Which of 14 crystals of three elements has a minimum direct gap of 5.3 eV (tolerance 0.2 eV)? Candidates are evaluated sequentially with AM05 in VASP 6.6.1.

Known values of mean atomic mass for all candidates are as follows.

| candidate | structure | mean atomic mass (u) |
|---|---|---|
| GaCuO2 | P6_3/mmc | 41 |
| LiAlO2 | I-42d | 16 |
| SnAsO3 | Fm-3m | 48 |
| ScH2F | P4/mmm | 16 |
| AlGa4Sb5 | I-4m2 | 91 |
| YPtSb | half-Heusler | 135 |
| SrTiO3 | P4mm | 37 |
| Ba2ZrO4 | I4/mmm | 61 |
| ZrHfO4 | P-4m2 | 56 |
| K2PbO3 | Cmcm | 56 |
| TiSiC2 | R3m | 25 |
| Sc2AlN3 | P3m1 | 26 |
| Cd3Se2S | P3m1 | 88 |
| GaAlAs2 | P3m1 | 62 |

Earlier results for crystals of three elements show that a higher mean atomic mass mostly accompanies a smaller minimum direct gap. This trend guides the choice of candidates.

For ZrHfO4, the first candidate, the calculated minimum direct gap is 4.3 eV. The value falls short of the target. SrTiO3, whose mean atomic mass is lower at 37 u, is calculated next. It gives 2.3 eV. SrTiO3 departs from the assumed trend, so factors other than mean atomic mass also contribute. The search continues. As the value falls short of the target, a crystal with a lower mean atomic mass is chosen next. This is LiAlO2, at 16 u, and the result is 5.3 eV. As this result lies within tolerance of the target value, this crystal is the one sought.